The goal is to find the number of layers at which the minimum direct gap for CdCl2 (R-3m) comes to 3.27 eV, within 0.02 eV. I ran LDA calculations in FLEUR at several settings. The structures themselves come from an earlier relaxation with PBE+D3(BJ), not with the method used here. For reference, the setup only allows runs at 1, 2, 3 and 5 layers.

First run: 2 layers, giving 3.44 eV. That's too high, and from one run there's no telling which way to go, so the second run is at 5 layers. It gives 3.27 eV. Good enough, as it's inside the tolerance, and the search ends there.